Which pressure gives Zn2TeS (P3m1) the volume per atom I want

Goal: a volume per atom of 22.759 Å³ for Zn2TeS (P3m1), within 0.040 Å³, by adjusting the pressure. Calculations: PBEsol, VASP. I have 0, 0.5, 1 and 2 GPa to choose from when setting up runs, and nothing in between.

First run: 0 GPa, result 23.463 Å³. The result so far is too high. Since pressure lowers the volume per atom, I moved to 0.5 GPa, which gives 23.271 Å³.

Drawing a straight line through the last two results puts the target near 1.83 GPa. So next is 2 GPa, giving 22.745 Å³. That is close enough to 22.759 Å³, so I ended the search here.